In this search, the setting that changes is the pressure, and the goal is a change in volume per atom of −2.124 % for Al6CoCu4Ru (P2/m), within 0.100 %. All runs use PBEsol in VASP. Only the following settings can be computed: 1.5, 3, 4.5 and 6 GPa.

Starting at 6 GPa, the calculation returns −4.024 %. The first run already used a setting at one end of the available range, and its result came out too low. That leaves only settings on one side to try, so the next run uses 4.5 GPa. It gives −3.106 %. Drawing a straight line through the two most recent results points to about 2.9 GPa. We take the closest setting, 3 GPa, and get −2.132 %. The target of −2.124 % has now been reached closely enough, and the search finishes after three runs.